Among 12 crystals that contain aluminium, which one has a formation energy of -0.980 eV/atom to within 0.030 eV/atom? I find out by calculating candidates one by one with PBEsol, in VASP. I list the volume per atom of each candidate as found in earlier calculations.

| candidate | volume per atom (Å³) |
|---|---|
| Al2InBSb4 (P3m1) | 27.6 |
| Al2NiCu (P4mm) | 12.7 |
| Mg2AlCuTe4 (I-42m) | 30.0 |
| Al3Ir (Pmm2) | 14.4 |
| Al2Ga5InP8 (I-4) | 20.8 |
| Al6GaInN8 (C2/m) | 9.1 |
| Al4PN3 (Amm2) | 12.6 |
| TaNbAl6 (Cmmm) | 15.6 |
| Ta2NbAl2W3 (C2) | 16.1 |
| Al3Ga4P3N4 (Cm) | 14.3 |
| Al4CoOs3 (Im-3m) | 13.0 |
| Al2In2SbAs2P (Amm2) | 26.2 |

Among crystals that contain aluminium, a larger volume per atom has mostly gone with a higher formation energy in earlier results. I let this guide which candidate to try.

For Al2InBSb4, the first candidate, the result is 0.202 eV/atom. Too high. I therefore pick Al6GaInN8, whose volume per atom is smaller at 9.1 Å³, and obtain -0.956 eV/atom. That meets the target: Al6GaInN8 gives -0.956 eV/atom, after two runs in all.